Crystals that contain germanium screened for a given Young's modulus

The Young's modulus was to come to 47 GPa, within 6 GPa, for one of 13 crystals that contain germanium. The candidates were calculated singly with PW91 in SIESTA.

Values of the volume per atom from earlier calculations are given below for all candidates.

```
candidate     structure  volume per atom (Å³)
ZnGeN2              R3m                12.095
LuIn2Ge          P4/mmm                22.935
Si3Ge5            P-43m                22.805
Ge5C3             P-43m                15.111
Ca3GeN            Pm-3m                22.359
Ti2Pt2SiGe        P-4m2                17.590
GeSn        zinc blende                30.507
Ca3GeAs           Pm-3m                33.016
Ge2SnC            P-6m2                20.584
MgGeN2              R3m                12.596
Ca3GeP            Pm-3m                31.110
ZrGeO4             Cmmm                11.610
SiGe        zinc blende                22.484
```

The candidates were ordered using earlier results for crystals that contain germanium: in those, a larger volume per atom mostly meant a lower Young's modulus.

First, Si3Ge5 was calculated: 129 GPa. Too high, so the search moved to a larger volume per atom, choosing Ca3GeAs at 33.016 Å³. It gave 49 GPa. Its result matched 47 GPa within the tolerance, which made it the crystal looked for.